Determination of the biaxial strain in the (10-10) plane at which InAs (wurtzite) attains a target volume per atom

The question addressed was at which biaxial strain in the (10-10) plane the volume per atom of InAs (wurtzite) attains 28.2 Å³, within 0.1 Å³. It was answered by r2SCAN calculations performed with VASP. No runs can be carried out except at -0.8, 0, +0.8 and +1.6 %.

The starting point was 0 %, for which 28.5 Å³ was found.

A value that is too high has been obtained up to this point. Since stretching a crystal usually gives it more volume, the setting -0.8 % is selected next, and the result is 28.2 Å³.

The target of 28.2 Å³ is thus met within the tolerance, and the search is ended after two runs.